## Matching a target formation energy within crystals of space group P3m1

We screened 16 crystals of space group P3m1 for a formation energy of −1.77 eV/atom, within 0.08 eV/atom, by calculating one candidate at a time with LDA in VASP. The volume per atom of each candidate, known from earlier calculations, is listed below.

| candidate | volume per atom (Å³) |
|---|---|
| Zn3TeS2 | 21.3 |
| HfTi2CN2 | 10.1 |
| TiFe8W2Mo | 11.4 |
| Al3Ga3Sb5N | 25.4 |
| Ta2GeSnC2 | 16.5 |
| In3As2N | 23.0 |
| Ti2Se3S | 19.2 |
| HfCdN2 | 13.1 |
| LiBSe2 | 17.2 |
| GaSb2AsP2 | 26.4 |
| Cu5Pd4Sn3 | 14.4 |
| Ga2CuAgO4 | 12.1 |
| LuInN2 | 15.4 |
| ZnCdHg2Te2S2 | 27.3 |
| GdYO3 | 13.2 |
| Ga7InSb8 | 28.5 |

Candidates were chosen according to earlier findings for crystals of space group P3m1, in which a larger volume per atom mostly accompanied a higher formation energy.

The first candidate was LiBSe2, with a calculated formation energy of −0.32 eV/atom.

The value lay above the target, and the search moved to a smaller volume per atom. The candidate HfTi2CN2, with a volume per atom of 10.1 Å³, gave −1.77 eV/atom.

This crystal was accordingly the one sought, and no further candidates were examined after two runs.